For TiSiC2 (Cm), we search for the pressure that gives a lattice parameter b of 3.166 Å within 0.002 Å. The calculations use r2SCAN in the unnamed plane-wave code. Calculations are possible at 0, 1.5, 3 and 6 GPa and at no intermediate or further settings.

The search begins at 0 GPa, where the result is 3.198 Å. The current result is too high. It is known that pressure usually shortens the lattice parameters. The search accordingly steps to 1.5 GPa, where the value becomes 3.190 Å. The last two runs, joined by a straight line, point to about 6.0 GPa. At 6 GPa, the nearest available setting, the result is 3.167 Å. The value falls within the tolerance, and the search concludes here.